Among 10 crystals of space group Pc, one is wanted with a maximum zone-centre phonon frequency without LO shift of 420 cm⁻¹, give or take 20 cm⁻¹. The maximum zone-centre phonon frequency without LO shift comes from MACE-MPA-0 calculations in MACE, run for one candidate at a time. The volume per atom of each candidate comes from earlier calculations and is collected in the following table.

| candidate | volume per atom (Å³) |
|---|---|
| Fe2GeSeS2 | 14.6 |
| HfWO4 | 11.7 |
| NaLiAl2O4 | 11.9 |
| BeAg2SiO4 | 11.6 |
| Fe2SbAsS2 | 15.5 |
| TiVO4 | 10.6 |
| LuTaO4 | 12.3 |
| Mg2SiGeN4 | 11.5 |
| Mg2SiSnN4 | 12.6 |
| Zn2SiGeN4 | 11.2 |

In earlier results for crystals of space group Pc, the ones with a larger volume per atom mostly had a lower maximum zone-centre phonon frequency without LO shift. This serves as a guide for the search. Starting with Mg2SiSnN4, the calculation gives 740 cm⁻¹. That is above the target. Next comes Fe2SbAsS2, with a larger volume per atom of 15.5 Å³, and it gives 408 cm⁻¹. So this is the crystal in question, and the search stops after two runs.